The task here is to find the biaxial strain in the (0001) plane at which the density of Zr2AlN (P6_3/mmc) comes to 5.70 g/cm³, within 0.01 g/cm³. We answer it by calculation with PBEsol in VASP 6.6.1. Calculations are available only at the following settings: 0, +0.8, +1.6 and +2.4 %.

The search starts at 0 %, where the calculation gives 5.76 g/cm³.

The value so far is too high. Since stretching a crystal usually lowers its density, the next setting lies on the side that corrects this, and it is +1.6 %. It gives 5.64 g/cm³.

The last two runs, joined by a straight line, point to roughly +0.80 %. At +0.8 %, the nearest available setting, the result is 5.70 g/cm³.

This is close enough to the target, and no further run is needed.

The following table summarizes the runs just described, listed in the order in which they were made.

| strain (%) | density (g/cm³) |
|---|---|
| 0 | 5.76 |
| 1.6 | 5.64 |
| 0.8 | 5.70 |